I search for the biaxial strain in the (001) plane at which the volume per atom of TiNbCu4 (F-43m) comes to 12.86 Å³, accepting a deviation of 0.02 Å³. Each run is an LDA calculation in VASP 6.6.1. For the calculations, I am limited to 0, +1, +2 and +3 %.

The first run, at 0 %, gives 12.81 Å³. The result is too low. I know that stretching a crystal usually gives it more volume, so the next setting is +1 %. It gives 12.92 Å³. Since 0 % and +1 % are adjacent settings whose results straddle the target of 12.86 Å³, and both fall outside the tolerance, no setting succeeds. I report 0 % as the closest, with 12.81 Å³, and an interpolated estimate of about +0.5 %.